**Dependence of the strain normal to the plane of In4Au (Ccce) on the biaxial strain in the (010) plane**

Calculations with PBEsol, performed in GPAW 26.7.0, are used to find the biaxial strain in the (010) plane at which In4Au (Ccce) has a strain normal to the plane of 1.1 %, allowing a deviation of 0.3 %. Calculations are available only at the settings -2, -1, +1 and +2 %.

At -2 %, the first calculation yields 2.9 %.
It is established that a crystal that is stretched in a plane usually gets thinner across it. Since the value so far is too high, the search moved to -1 %, where the calculation gave 1.2 %.
Since this value is within the tolerance of the target value, no further runs are needed.